We look for the pressure at which the mean nearest-neighbour distance of KLaZr2O6 (P4/mmm) reaches 2.1958 Å within 0.0020 Å, and answer this with PBEsol calculations in VASP 6.6.1. The available settings are 0, 2.5, 5 and 10 GPa, and no others.

We start at 0 GPa and obtain 2.2166 Å. So far the result is too high, and pressure usually brings the atoms closer together. The search therefore continues with 2.5 GPa and obtains 2.2057 Å. A straight line through the last two runs reaches the target at about 4.8 GPa. The nearest available setting is 5 GPa, and it gives 2.1955 Å. This lies within the tolerance of the target, so the search ends.

For reference, the table below collects every run from the preceding paragraphs in chronological order.

| pressure (GPa) | mean nearest-neighbour distance (Å) |
|---|---|
| 0 | 2.2166 |
| 2.5 | 2.2057 |
| 5 | 2.1955 |